### Finding the biaxial strain in the (001) plane that gives LaAl2Ni (Cmmm) a set mean nearest-neighbour distance

The biaxial strain in the (001) plane is sought at which the mean nearest-neighbour distance of LaAl2Ni (Cmmm) comes to 2.670 Å (tolerance 0.002 Å). Method: SevenNet-l3i5 in SevenNet 0.13.0. Only the settings -0.75, 0, +0.75 and +1.5 % are available for runs.

First, at 0 %, the result is 2.651 Å.

Stretching a crystal usually moves its atoms apart. With the value too low, the search moves to +1.5 %, which gives 2.669 Å. This matches 2.670 Å within the tolerance. The search ends after two runs.